### Screening crystals of space group I4/mmm by Debye temperature

The question here is which of 8 crystals of space group I4/mmm has a Debye temperature of 665.9 K, within 20.0 K. The Debye temperature is calculated one candidate at a time with PBE in VASP 6.6.1.

For each candidate, the mean nearest-neighbour distance has been calculated before, and the values are given in the table below.

```
candidate  mean nearest-neighbour distance (Å)
Ba2TiO4                                   2.23
TaW2                                      2.77
Hf2TaC3                                   2.26
Hf2Zn                                     2.92
HfTi2N3                                   2.11
Ti2Zn                                     2.77
Zr2Zn                                     2.93
CrN                                       2.06
```

For crystals of space group I4/mmm, previous calculations suggest that a larger mean nearest-neighbour distance usually goes together with a smaller value of the Debye temperature. The search made use of this trend. The search starts with Zr2Zn, which gives 279.5 K. Since the result is below the target, a crystal with a smaller mean nearest-neighbour distance is chosen next. This is Ba2TiO4, whose mean nearest-neighbour distance is 2.23 Å, and it gives 405.4 K. This is too low, so the next candidate has a smaller mean nearest-neighbour distance: CrN, with 2.06 Å. It gives 780.5 K. The last two results give a straight line. The target lies at a mean nearest-neighbour distance of about 2.11 Å. Of the candidates left, HfTi2N3 is closest (2.11 Å). It gives 677.5 K. With this value inside the tolerance, this crystal is the one that was looked for.